The aim is to find which of 12 films with (010) faces has a density of states near the Fermi level of 0.41 states/eV per atom within 0.02 states/eV per atom. Calculations with PBEsol in GPAW 26.7.0 treat the candidates one after the other.

Earlier calculations give the following values of mean nearest-neighbour distance for the candidates.

\begin{tabular}{lrrr}
\hline
candidate & crystal structure & film & mean nearest-neighbour distance (Å) \\
\hline
Ta2VW3(010) & Cmmm & 6.8 Å & 2.68 \\
W3Si5Ge(010) & Fmm2 & 6.8 Å & 2.52 \\
Si6GeC(010) & Cm & 9.1 Å & 2.12 \\
HfTaNbC3(010) & Imm2 & 9.0 Å & 2.16 \\
ScNbSiGe(010) & Pmc2\_1 & 15.5 Å & 2.56 \\
TaNbC2(010) & C2/m & 6.3 Å & 2.12 \\
TiAl5AgW2(010) & Fmm2 & 20.2 Å & 2.62 \\
ZrTiMo2C4(010) & C2/m & 6.2 Å & 2.05 \\
Si4GeC(010) & Imm2 & 7.3 Å & 2.14 \\
PdPt5Ge3(010) & Amm2 & 11.8 Å & 2.48 \\
PdSi(010) & Pnma & 5.2 Å & 2.39 \\
TiNbSi4(010) & P2\_1/m & 5.4 Å & 2.48 \\
\hline
\end{tabular}

Among films with (010) faces, earlier results indicate that the mean nearest-neighbour distance and the density of states near the Fermi level mostly rise together, with a larger mean nearest-neighbour distance pointing to a higher density of states near the Fermi level. This guides the search.

For TiAl5AgW2(010), the first candidate, the calculation gives 0.71 states/eV per atom. The value exceeds the target. We therefore choose PdSi(010), whose mean nearest-neighbour distance is smaller at 2.39 Å, and obtain 0.40 states/eV per atom. This crystal fulfils the criterion, which concludes the search.